# Finding the thickness of a film with (001) faces that gives NbSi2 (I4/mmm) a target density of states near the Fermi level

At which thickness of a film with (001) faces does the density of states near the Fermi level of NbSi2 (I4/mmm) reach 0.357 states/eV per atom, within 0.004 states/eV per atom? Calculations with PBE in FLEUR answer this. Geometries were relaxed with PBEsol in a preceding step. Runs are possible only at 4.1, 8.2, 12.3 and 16.4 Å.

A first run at 16.4 Å yields 0.322 states/eV per atom. The first run was made at an end of the range, and its value falls short of the target. This leaves settings on one side only, and 12.3 Å, run next, gives 0.358 states/eV per atom. This meets the target 0.357 states/eV per atom within the tolerance. The search ends here, after two runs.